Tuning the formation energy of LaNi5 (P6/mmm) by share of Ni replaced by Cu

Target: a formation energy of −0.2423 eV/atom for LaNi5 (P6/mmm), within 0.0060 eV/atom. Calculations with LDA in CP2K 2026.2 search over share of Ni replaced by Cu. Available settings for runs: 0, 40, 60, 80 and 100 %, and none in between.

Starting at 80 % gives −0.1593 eV/atom.
This is above the target. To find the direction, a second run follows at 100 %, giving −0.1282 eV/atom.
On a straight line through the last two points, the target lies at about 27 %. A run at the nearest setting, 40 %, gives −0.2147 eV/atom.
The last step went the right way but not far enough. At 0 %, further on, the result is −0.2452 eV/atom.
The result lies within tolerance, and the search is complete after four runs.
By interpolation, about 3.8 % would give exactly −0.2423 eV/atom.